### Mn2FeCo (Pmm2): adjusting strain along [001] under uniaxial stress to reach a target transverse strain

We look for the strain along [001] under uniaxial stress that brings the transverse strain of Mn2FeCo (Pmm2) to -0.499 %, within 0.050 %, calculating each setting with MACE-MPA-0 in MACE 0.3.16. We can only run the calculations at -2, -1, +1 and +2 %.

The search opens with a run at -1 %, which gives 0.286 %. The current value is too high. From physics, a crystal that is stretched in one direction usually shrinks across it. That points us to +1 %, and the run gives -0.262 %. Following a straight line through the two latest results, the target should lie near +1.9 %. The run at +2 %, the nearest setting, gives -0.492 %. This is close enough to -0.499 %: -0.492 % at +2 %, found in three runs.